The aim was to find, among 12 sheets that contain iodine, a crystal whose ionisation energy is 6.556 eV to within 0.040 eV. Each candidate was calculated separately using HSE06@PBE in GPAW. The geometries used here come from an earlier relaxation with r2SCAN+D3(BJ).

From earlier calculations, the band gap is already available for all candidates:

```
candidate          form  band gap (eV)
MgZnI4         2 layers          2.907
LaIO       single layer          5.385
BiI3       single layer          3.291
MgI2           4 layers          4.557
Mg3ICl5    single layer          6.149
PbI2           4 layers          2.949
SbI3       single layer          2.821
BiSbS2I2       2 layers          2.332
YSbI6          2 layers          3.402
CdI2           2 layers          3.203
SnPbI6         2 layers          1.454
NbI2O          2 layers          1.684
```

As a guide, earlier results for sheets that contain iodine suggest that a larger band gap usually goes with a higher ionisation energy, and candidates are chosen on that basis.

1. Starting with CdI2, the result is 6.863 eV.
2. That is too high, so the next candidate should have a smaller band gap: BiSbS2I2, at 2.332 eV. It gave 6.114 eV.
3. A linear estimate from the last two results points to a band gap near 2.846 eV. The closest remaining candidate is SbI3, at 2.821 eV, which gives 6.497 eV.
4. Draw a straight line through the last two points. It reaches the target at a band gap of roughly 2.896 eV. MgZnI4, at 2.907 eV, is the closest match left. It gives 6.806 eV.

After four runs, the search has not found a suitable crystal. The results and the guiding rule place the wanted band gap between 2.821 eV and 2.907 eV, yet no candidate left to try lies in that interval. The nearest value came from SbI3, with 6.497 eV.